Which of 9 crystals that contain lutetium has an elastic constant C11 of 125 GPa, within 9 GPa? We calculate the elastic constant C11 one candidate at a time with PET-OMat-S in UPET 0.3.1.

The table shows the volume per atom of every candidate, taken from earlier calculations.

| candidate | volume per atom (Å³) |
|---|---|
| SrLuFe2O5 (P4/mmm) | 12.588 |
| LuZrPt4 (F-43m) | 18.035 |
| LiLu4InS8 (F-43m) | 24.001 |
| LuFeTe3 (cubic perovskite) | 27.276 |
| LuBO3 (R-3c) | 11.325 |
| LuFeCoO4 (R3m) | 12.418 |
| Cs2LuAuI6 (P4/mmm) | 46.889 |
| Lu2NiSi3 (P-6m2) | 17.480 |
| Lu3TlC (Pm-3m) | 21.830 |

The search relies on earlier results for crystals that contain lutetium, in which a larger volume per atom mostly comes with a lower elastic constant C11.

Our first calculation, for SrLuFe2O5, yields an elastic constant C11 of 233 GPa. Too high. We therefore turn to LiLu4InS8, whose volume per atom is larger at 24.001 Å³, and obtain 81 GPa. By linear estimate from the last two results, the target lies near a volume per atom of 20.697 Å³. The closest remaining candidate, Lu3TlC at 21.830 Å³, gives 202 GPa. This report ends the search with no match. The results and the search rule narrow the volume per atom of the wanted crystal to a range from 21.830 Å³ to 24.001 Å³. The candidates we have not yet tried all lie outside that range. Of the results we have, LiLu4InS8's 81 GPa comes closest.